Films with (11-20) faces: screening for a target electron affinity

This report follows a search among 10 films with (11-20) faces. The target is an electron affinity of 3.90 eV within 0.07 eV, and we calculate each candidate with PBE in GPAW. These calculations start from structures that we relax beforehand with PBEsol.

For each candidate, the band gap is already known from earlier calculations:

```
candidate            crystal structure                    film  band gap (eV)
MgSnO3(11-20)                      R-3                   7.9 Å            1.3
Zn2PI(11-20)                       R3m                   6.0 Å            2.1
Al4Ga2Bi3Sb3(11-20)                  –  9 Å, Bi at the surface            0.5
ScAlO3(11-20)                      R3c                  10.1 Å            3.9
Al3Ga2B5N10(11-20)                   –  7 Å, Ga at the surface            2.0
InN(11-20)                    wurtzite                   8.8 Å            0.5
SnPbTeSe(11-20)                    R3m                   6.6 Å            0.4
SnPbTe2(11-20)                    R-3m                   9.0 Å            0.6
GaP(11-20)                    wurtzite                   3.8 Å            2.0
ScAgS2(11-20)                      R3m                   5.5 Å            1.5
```

Earlier results for films with (11-20) faces show that those with a larger band gap mostly have a smaller electron affinity, and this guides the choice.

First we calculate ScAlO3(11-20) and obtain 2.85 eV. Too low. We therefore turn to Al3Ga2B5N10(11-20), whose band gap is smaller at 2.0 eV, and obtain 3.10 eV. The last value lies below the target, so the next candidate needs a smaller band gap. We choose SnPbTe2(11-20) (0.6 eV), which gives 3.90 eV. The result identifies this crystal as the one sought, which completes the search.